A screen of crystals that contain iron by density

The aim is to find, among 10 crystals that contain iron, a crystal with a density of 7.10 g/cm³ within 0.30 g/cm³. Candidates are calculated one after another with PBEsol in VASP. Each candidate is listed here with its mean atomic mass, which needs no new calculation.

<table>
<tr><th>candidate</th><th>mean atomic mass (u)</th></tr>
<tr><td>FeNi4Pd2 (C2/m)</td><td>71.92</td></tr>
<tr><td>MnFe3 (R-3m)</td><td>55.62</td></tr>
<tr><td>Fe2Ni2PdPt3 (Pmm2)</td><td>115.09</td></tr>
<tr><td>Fe3Cu (Cmmm)</td><td>57.77</td></tr>
<tr><td>MnFeMo2 (P4/mmm)</td><td>75.67</td></tr>
<tr><td>FeW (P4/nmm)</td><td>119.84</td></tr>
<tr><td>Fe4B3 (C2/c)</td><td>36.54</td></tr>
<tr><td>Ti4FeCo3 (Im-3m)</td><td>53.01</td></tr>
<tr><td>Fe7W (Im-3m)</td><td>71.84</td></tr>
<tr><td>Cr2FeS4 (spinel)</td><td>41.15</td></tr>
</table>

The choice here is guided by earlier results for crystals that contain iron: a higher mean atomic mass mostly comes with a higher density.

First in line is Cr2FeS4, with a calculated value of 4.19 g/cm³. The value falls short of the target, so the next choice is Fe7W, whose mean atomic mass is higher at 71.84 u. Its result is 10.41 g/cm³. A linear estimate from the last two results places the target near a mean atomic mass of 55.51 u. The closest remaining candidate is MnFe3 (55.62 u), which yields 8.61 g/cm³. The result lies above the target. The next candidate therefore has a lower mean atomic mass: Ti4FeCo3, at 53.01 u, which gives 7.00 g/cm³. With 7.00 g/cm³, Ti4FeCo3 meets the target, after four runs in all.